## A target band gap sought within crystals that contain tin

This entry records the search for a crystal, among 9 crystals that contain tin, with a band gap of 1.79 eV, within 0.08 eV. The band gap is calculated with PBE in GPAW, one candidate at a time. The crystal structures had been relaxed with r2SCAN before these calculations were performed. The following table lists the candidates together with their mean atomic mass, which is already known.

```
candidate	structure	mean atomic mass (u)
SnPb2Te2Se	Imm2	144.55
NbW2Si5Sn	Cm	79.97
Ba2TiSnO6	Amm2	53.72
AgAuSn	R3m	141.18
InSn	P3m1	116.76
Ge2SnTe3	P4/mmm	107.80
Si4GeSn	C222_1	50.61
SiGeSn2	Pmm2	84.53
Si2GeSnO8	Pm	31.29
```

The search is guided by earlier results for crystals that contain tin: in these, a higher mean atomic mass is mostly accompanied by a smaller band gap.

NbW2Si5Sn is taken as the starting candidate, and its band gap is found to be 0.00 eV. Too low. The search turns to Si2GeSnO8, whose mean atomic mass of 31.29 u is lower, and finds 2.44 eV. A linear estimate from the two most recent results places the target near a mean atomic mass of 44.26 u. The closest remaining candidate is Si4GeSn (50.61 u), which yields 0.43 eV. After three runs, the search is closed without a result. The rule used to select candidates, taken together with the values already computed, places the required mean atomic mass between 31.29 u and 50.61 u. No untried candidate lies in this range. Of the crystals examined, Si2GeSnO8 came nearest, with 2.44 eV.